# Screening crystals that contain aluminium for a prescribed band gap

We search 15 crystals that contain aluminium for a band gap of 1.34 eV within 0.10 eV. The band gap of each candidate is calculated separately with PBE+D3 in CP2K.

For each candidate, the volume per atom has been calculated before. These values are summarised in the table that follows.

| candidate | structure | volume per atom (Å³) |
|---|---|---|
| AlCuAsI | R3m | 23.711 |
| GaAl3N4 | I-42m | 10.768 |
| AlIn2AsP2 | P3m1 | 25.072 |
| SrLiAl3P4 | P-43m | 22.429 |
| AlInBiP | P3m1 | 28.831 |
| AlNO4 | P2_1 | 11.182 |
| Al3AsP2 | Cm | 21.424 |
| Al3Ga2Sb4As | Imm2 | 28.398 |
| AlIn5Sb4AsN | Pm | 29.712 |
| AlGaIn2N4 | I-4 | 13.316 |
| Al4As3P | R3m | 22.508 |
| Al3SbP2 | I-4m2 | 23.348 |
| Al5Ag | P2/m | 16.167 |
| AlB5As6 | P-62m | 19.659 |
| AlGa2P3 | P3m1 | 20.619 |

Among crystals that contain aluminium, a larger volume per atom mostly goes with a smaller band gap. This is known from earlier results. We use it to choose the next candidate. Candidate 1 is Al3AsP2. Its band gap is 1.46 eV. The value lies above the target. The next choice is SrLiAl3P4, with a larger volume per atom of 22.429 Å³. It gives 1.41 eV. This crystal is the one that was sought. Its value matches the target of 1.34 eV within the tolerance.